Which of 11 crystals that contain arsenic has a density of 3.596 g/cm³, to within 0.200 g/cm³, is determined by calculating one candidate after another with PET-OMAD-S+D3(BJ) in UPET. The candidates are listed below together with their mean atomic masses, which are known in advance.

| candidate | mean atomic mass (u) |
|---|---|
| Al2BAs3 (I-4m2) | 48 |
| ZrRhAs (half-Heusler) | 90 |
| NbAs2 (C2/m) | 81 |
| Al2Ga3InAs6 (P31m) | 69 |
| Al3SbAsP (Cm) | 51 |
| LiAsF6 (R-3) | 24 |
| AlGa2In3As6 (P-4m2) | 80 |
| Ga3AsP2 (Imm2) | 58 |
| Al5InAs6 (P3m1) | 58 |
| As2Te2Se (R3m) | 97 |
| Al2In5As6N (Imm2) | 78 |

In earlier results for crystals that contain arsenic, the mean atomic mass and the density mostly increase together. This relation, limited to crystals that contain arsenic, served as a guide in the search.

For ZrRhAs, the first candidate, the density is calculated to be 8.360 g/cm³. This result is too high, so a crystal with a lower mean atomic mass is taken next: LiAsF6, with a mean atomic mass of 24 u. It gives 3.517 g/cm³. This is within the tolerance of the target, 3.596 g/cm³, and this crystal is therefore identified as the one sought. The search ended after two runs.